Target: a minimum direct gap of 3.849 eV ± 0.200 eV, among 11 crystals of two elements. Each minimum direct gap is calculated individually with rev-vdW-DF2 in VASP 6.6.1. Structure relaxation was done earlier, with r2SCAN.

The candidates and their known mean atomic masses are listed here.

<table>
<tr><th>candidate</th><th>structure</th><th>mean atomic mass (u)</th></tr>
<tr><td>Si4Sn</td><td>I-4m2</td><td>46</td></tr>
<tr><td>Nb2O5</td><td>I4/mmm</td><td>38</td></tr>
<tr><td>CO2</td><td>P6_222</td><td>15</td></tr>
<tr><td>SbO2</td><td>C2/c</td><td>51</td></tr>
<tr><td>GeC5</td><td>P3m1</td><td>22</td></tr>
<tr><td>SiO2</td><td>P6_222</td><td>20</td></tr>
<tr><td>Sc2O3</td><td>C2/m</td><td>28</td></tr>
<tr><td>BP</td><td>zinc blende</td><td>21</td></tr>
<tr><td>CsSb</td><td>P2_12_12_1</td><td>127</td></tr>
<tr><td>Si11Ge</td><td>P3m1</td><td>32</td></tr>
<tr><td>SiGe3</td><td>P3m1</td><td>61</td></tr>
</table>

Among crystals of two elements, a higher mean atomic mass has mostly gone with a smaller minimum direct gap in earlier results. The search uses this to pick candidates. The search begins with Nb2O5, whose minimum direct gap is 1.025 eV. That is too low, so a crystal with a lower mean atomic mass comes next: CO2, with a mean atomic mass of 15 u. It gives 6.455 eV. From a linear estimate, the target lies at a mean atomic mass of about 26 u. Among the candidates left, Sc2O3 is closest with 28 u, giving 3.943 eV. It is the crystal that was looked for, found after three runs.